The aim here is to find the strain along [100] under uniaxial stress that gives GaInTeSe (Fmmm) a mean nearest-neighbour distance of 2.775 Å, within 0.002 Å. I ran the calculations with PBE in Quantum ESPRESSO 7.5. Runs can be done at 0, +1.2, +2.4 and +3.6 % and at no other setting.

The first run, at 0 %, gave 2.733 Å. The value so far is too low. Since stretching a crystal usually moves its atoms apart, I moved to +2.4 %, which gave 2.761 Å. A straight line through the last two runs reaches the target at about +3.6 %. The nearest setting available is +3.6 %, and it gave 2.774 Å. Since this lies within the tolerance, no further runs were needed. The search took three runs in total.